We look for the pressure at which KF (rock salt) has a mean nearest-neighbour distance of 2.45 Å, within 0.01 Å, using PBEsol calculations in VASP. Calculations are available only at the following settings: 0, 5, 10 and 15 GPa.

At 0 GPa, the result is 2.65 Å.

The value so far is too high. Since pressure usually brings the atoms closer together, the next run moves to 10 GPa, which gives 2.50 Å.

A straight line through the last two runs reaches the target at about 13.3 GPa. The nearest available setting is 15 GPa, which gives 2.45 Å.

With this value inside the tolerance, no further runs are needed.